## A search through crystals of space group P-4m2 for a wanted value of maximum zone-centre phonon frequency without LO shift

Among 9 crystals of space group P-4m2, one with a maximum zone-centre phonon frequency without LO shift of 634.7 cm⁻¹, within 10.0 cm⁻¹, is to be found. Candidates are calculated one by one with MACE-MPA-0 in MACE 0.3.16. Earlier calculations give the mean nearest-neighbour distance of each candidate, listed in the table below.

| candidate | mean nearest-neighbour distance (Å) |
|---|---|
| ZrSnC2 | 2.1910 |
| ScZnAuC2 | 2.2584 |
| Ni3Cu3Sb2 | 2.6725 |
| ScSbO4 | 2.0649 |
| B2AsP | 2.0039 |
| Si3Sn | 2.4561 |
| TiCo8Mo3 | 2.4527 |
| RbTiCuN2 | 2.2149 |
| Al2Ga3InN6 | 1.9569 |

For crystals of space group P-4m2, earlier results suggest that the maximum zone-centre phonon frequency without LO shift tends to be lower when the mean nearest-neighbour distance is larger. We let this guide the search. For the first candidate, Si3Sn, we obtain a maximum zone-centre phonon frequency without LO shift of 396.8 cm⁻¹. The value falls short, which points to a crystal with a smaller mean nearest-neighbour distance. For ZrSnC2 (mean nearest-neighbour distance 2.1910 Å) the calculation yields 523.1 cm⁻¹. Too low. We therefore choose ScSbO4, whose mean nearest-neighbour distance is smaller (2.0649 Å), and find 634.2 cm⁻¹. This crystal meets the requirement, and we stop here after three runs.